**The volume per atom of YbSi (Cmcm) as a function of strain along [100] under uniaxial stress**

We want to find the strain along [100] under uniaxial stress at which YbSi (Cmcm) has a volume per atom of 22.792 Å³, to within 0.010 Å³. The calculations use r2SCAN in VASP. Only the settings -0.8, 0, +0.8 and +1.6 % can actually be computed here.

Starting at 0 %, we obtain 22.894 Å³.

The current value is too high. From physics, stretching a crystal usually gives it more volume, so the search moves on to -0.8 %. The result is 22.796 Å³.

This is within the tolerance, and no further runs are needed.